Which share of Na replaced by Ag gives Na2Se (antifluorite) a mean nearest-neighbour distance of 2.7763 Å? The tolerance is 0.0080 Å. Runs with PET-MAD-S 1.6 in UPET settle this. Only the settings 0, 37.5, 62.5 and 100 % are available for runs.

The search starts at 62.5 %. The value there is 2.8070 Å. The target is lower. With one run only, the way to go is unclear. The next run is at 0 %. It gives 2.9341 Å. The value moved away from the target. A run at 100 %, on the other side, is made next. Its result is 2.7740 Å. The result matches the target of 2.7763 Å within the tolerance. The search stops after three runs. The exact target of 2.7763 Å corresponds to roughly 97.4 %. This follows from interpolation between the runs.